Screening crystals of space group P-42m for a chosen minimum direct gap

Out of 8 crystals of space group P-42m, which one has a minimum direct gap of 0.4 eV within 0.1 eV? Candidates are calculated one at a time with PBE in CP2K to answer this. Before these calculations, all structures had been relaxed with PBEsol. For all candidates the mean atomic mass is known in advance, as shown in the following table.

\begin{tabular}{lr}
\hline
candidate & mean atomic mass (u) \\
\hline
Zr3HfO8 & 48.35 \\
Ag8SO3 & 78.58 \\
In5CuSe8 & 90.67 \\
Li8SO3 & 11.30 \\
ScGa2InN4 & 44.41 \\
ScGaB2N4 & 24.04 \\
Au8SO3 & 137.98 \\
Cu8SO3 & 49.04 \\
\hline
\end{tabular}

In earlier results for crystals of space group P-42m, those with a higher mean atomic mass have mostly had a smaller minimum direct gap, and this guides the choice here.

The search begins with Zr3HfO8, for which the minimum direct gap is 4.3 eV. The result is too high, so a crystal whose mean atomic mass is higher comes next. That is Au8SO3 (137.98 u), which gives 0.4 eV. This is the crystal we were looking for, so the search stops here.